The question is at which strain along [111] under uniaxial stress the mean nearest-neighbour distance of MgSe (rock salt) reaches 2.7419 Å, within 0.0008 Å. I answered it with calculations using PET-OMat-S in UPET 0.3.1. Keep in mind that calculations could only be done for -3, -2, -1 and 0 %.

I began at 0 % and got 2.7533 Å. Here the physics helps: stretching a crystal usually moves its atoms apart. With the current value too high, the search moves to −1 %, giving 2.7484 Å.

Based on a straight line through the previous two runs, about −2.3 % should do it. Running at −2 %, the nearest option, gives 2.7438 Å. That moved the right way but not far enough, so the next run is at −3 %, further on. It gives 2.7396 Å. The search ends without a match. Results for −3 % and −2 % bracket 2.7419 Å, yet both miss the tolerance. Of the two, −2 % is closer (2.7438 Å). A linear estimate puts the target at about −2.5 %.